Calculations with HSE03 in VASP were used to locate the biaxial strain in its plane at which the ionisation energy of PtSnTe4 (single layer) came to 5.063 eV, within 0.020 eV. The crystal structures had been relaxed with PBEsol before these calculations. Only the settings 0, +1.2, +2.4 and +3.6 % were available for the calculations.

We started at +1.2 % and obtained 5.101 eV.

As the value lay above the target and its dependence on the setting was not yet known, a second point at 0 % was calculated. It gave 5.007 eV. The results for 0 % and +1.2 %, adjacent among the available settings, enclosed the target of 5.063 eV, but both missed the tolerance. With 5.101 eV, +1.2 % was the closer of the two. A linear estimate between them located the target near +0.7 %.